Search over biaxial strain in the (010) plane for a chosen mean nearest-neighbour distance of Zn3HgS4 (Pm)

For Zn3HgS4 (Pm) we search for the biaxial strain in the (010) plane that gives a mean nearest-neighbour distance of 2.3473 Å within 0.0020 Å. Each run is a PBEsol calculation in GPAW 26.7.0. Runs are possible only at 0, +1, +2 and +3 %.

At +2 % the result is 2.3613 Å. The current result is too high. It helps to recall that stretching a crystal usually moves its atoms apart. Following that, we moved to 0 %, with a result of 2.3418 Å.

From the last two runs, a straight line predicts the target at roughly +0.6 %. The nearest setting on offer is +1 %. It yields 2.3514 Å. Between the neighbouring settings 0 % and +1 % the result passes through 2.3473 Å, but neither run lands within the tolerance. The nearest is +1 % with 2.3514 Å. A straight line between the two results puts the crossing at about +0.6 %. No setting is found.

The table below collects every run mentioned so far, kept in the order it was carried out.

| strain (%) | mean nearest-neighbour distance (Å) |
|---|---|
| 2 | 2.3613 |
| 0 | 2.3418 |
| 1 | 2.3514 |